A search over strain along a shortest lattice vector under uniaxial stress for a chosen minimum direct gap of InS (single layer)

Calculations with LDA in FLEUR MaX-R8.1 were used to determine at which strain along a shortest lattice vector under uniaxial stress the minimum direct gap of InS (single layer) came to 1.80 eV, within 0.01 eV. Before these calculations, the structures had been relaxed using PBEsol. Only the settings 0, +1.5, +3 and +4.5 % were available for the runs.

At 0 %, the first run gave 1.89 eV. Since the first run was at the limit of the range and gave too high a value, every remaining candidate lay on one side of it. The following run used +3 % and returned 1.69 eV. A linear estimate from the last two runs put the target at about +1.3 %, so the next run was made at the nearest available setting, +1.5 %. It gave 1.79 eV. The search was therefore finished, having reached 1.80 eV within the tolerance.